The aim is to find the biaxial strain in the (0001) plane at which the mean nearest-neighbour distance of Si3Sn (P3m1) reaches 2.403 Å, within 0.002 Å. This is determined by calculations with r2SCAN in GPAW. Calculations can be carried out only at the following settings: -2, -1, 0, +1 and +2 %.

At 0 %, the first run yields 2.424 Å.

At this stage the result was too high. It is known that stretching a crystal usually moves its atoms apart. Accordingly, the search moved to -2 %, where the calculated value was 2.404 Å. This result lies within the tolerance, and the search ended.